# NaLiAs2Se4 (Cm): adjusting the strain along [010] under uniaxial stress to obtain a set uniaxial stress

I wanted to know at which strain along [010] under uniaxial stress the uniaxial stress of NaLiAs2Se4 (Cm) would come to -0.91 GPa, within 0.20 GPa. This was worked out with PET-OMAD-S calculations in UPET. We were able to run the calculations at -2, -1, +1 and +2 % and at no other settings.

At -2 %, the first calculation gave -1.83 GPa. At this point the value was too low. From physics, more stretching needs more tensile stress. Following this, +1 % was run next and gave 0.80 GPa. From a straight line through the two most recent runs, the target lay at about -1.0 %. The next run was made at -1 %, the nearest available setting, and gave -0.90 GPa. As this was close enough to -0.91 GPa, the search was finished.